### Sn4SeS7 (R3m): finding the biaxial strain in the (10-10) plane that gives the wanted mean nearest-neighbour distance

The question here is which biaxial strain in the (10-10) plane brings the mean nearest-neighbour distance of Sn4SeS7 (R3m) to 2.5608 Å, within 0.0010 Å. I ran LDA in VASP 6.6.1 to find it. The available runs cover -2.4, -1.6, -0.8 and 0 % and nothing in between.

I start at 0 % and get 2.5677 Å.

At this point the value was too high, and it is known that stretching a crystal usually moves its atoms apart. Following that, I tried -1.6 %, which gave 2.5541 Å.

Drawing a straight line through the last two results puts the target at about -0.81 %. At -0.8 %, the nearest setting I can use, the result is 2.5615 Å.

This lies close enough to the target of 2.5608 Å, and I stopped after three runs.